Which of the crystals that contain copper had the wanted Young's modulus

Among 11 crystals that contain copper, one was sought with a Young's modulus of 112 GPa, within 7 GPa. The MACE-MPA-0 calculations, run in MACE, took one candidate at a time.

Below are the candidates together with their volume per atom, as found in earlier calculations.

```json
[
  {"candidate": "CuAgAu4Sn6", "structure": "P3m1", "volume per atom (Å³)": 23.163},
  {"candidate": "CuAuSn6Bi2", "structure": "C2", "volume per atom (Å³)": 26.592},
  {"candidate": "CuBiO2", "structure": "P4mm", "volume per atom (Å³)": 15.434},
  {"candidate": "CoCuPt", "structure": "P3m1", "volume per atom (Å³)": 13.245},
  {"candidate": "CoNi2Cu", "structure": "Cmmm", "volume per atom (Å³)": 11.152},
  {"candidate": "TiCoCu2", "structure": "Pmmm", "volume per atom (Å³)": 12.755},
  {"candidate": "Co10NiCu", "structure": "P3m1", "volume per atom (Å³)": 10.974},
  {"candidate": "Al3Cu2AgO6", "structure": "C2/m", "volume per atom (Å³)": 10.724},
  {"candidate": "CuPdSn2", "structure": "P3m1", "volume per atom (Å³)": 20.094},
  {"candidate": "AlNiCu2Ag", "structure": "Pm", "volume per atom (Å³)": 13.662},
  {"candidate": "FeNiCuPd", "structure": "Pmm2", "volume per atom (Å³)": 12.786}
]
```

This rule held for crystals that contain copper in earlier results: those with a larger volume per atom mostly had a lower Young's modulus. It shaped the order of the search.

1. CoCuPt was calculated first. Its Young's modulus came to 195 GPa.
2. The value was too high, pointing to a larger volume per atom. The next candidate, CuPdSn2 with 20.094 Å³, gave 63 GPa.
3. The result fell short, so a crystal with a smaller volume per atom came next. CuBiO2, at 15.434 Å³, gave 55 GPa.
4. The value for CuBiO2 ended up further from the target, so the volume per atom evidently did not settle everything. The search proceeded. With the result too low, the next pick was AlNiCu2Ag, whose volume per atom was smaller at 13.662 Å³. It gave 111 GPa.

With that result, the search had found its crystal after four runs.